We seek the strain along [1-100] under uniaxial stress for which the calculated density of ReB2 (P6_3/mmc) equals 12.72 g/cm³ within 0.02 g/cm³. All runs use r2SCAN in VASP 6.6.1. Runs can be carried out at -2, -1, 0, +1 and +2 %, and at no other setting.

The first run, at 0 %, gives 12.62 g/cm³. So far the value is too low. It is known that stretching a crystal usually lowers its density. The search therefore moves to −1 %, with the result 12.71 g/cm³. The result lies within the tolerance of the target value, and the search stops after two runs.